Target: a minimum direct gap of 0.98 eV, within 0.10 eV, among 11 films that contain aluminium. Candidates are calculated one at a time with PBE in Quantum ESPRESSO.

The mean nearest-neighbour distance of each candidate is known from earlier calculations:

| candidate | crystal structure | film | mean nearest-neighbour distance (Å) |
|---|---|---|---|
| AlN(10-10) | wurtzite | 13.5 Å | 1.86 |
| Sc2AlInN4(11-20) | P3m1 | 6.9 Å | 1.98 |
| ScAlN2(11-20) | P3m1 | 8.4 Å | 1.91 |
| Al2PN(11-20) | R3m | 5.2 Å | 1.98 |
| ScAlInN3(11-20) | P3m1 | 7.9 Å | 2.07 |
| ScAlO3(100) | C2/m | 12.5 Å | 1.84 |
| Al2InP3(11-20) | P3m1 | 6.0 Å | 2.38 |
| AlInCdO4(11-20) | R3m | 5.0 Å | 1.96 |
| AlGaO3(11-20) | R3c | 7.4 Å | 1.86 |
| Y2Al2SO5(11-20) | – | 11 Å, S at the surface | 2.00 |
| AlBiO3(11-20) | R3c | 10.8 Å | 1.94 |

Earlier results for films that contain aluminium show that those with a larger mean nearest-neighbour distance mostly have a smaller minimum direct gap. This guides the choice of candidates. The search begins with Al2PN(11-20), which gives 0.85 eV. The value is too low. AlBiO3(11-20), with a smaller mean nearest-neighbour distance of 1.94 Å, comes next and gives 2.47 eV. A candidate with a larger mean nearest-neighbour distance should bring the value down. The next one is AlInCdO4(11-20), whose mean nearest-neighbour distance is 1.96 Å, and it gives 0.95 eV. This crystal matches the target of 0.98 eV. The search ends after three runs.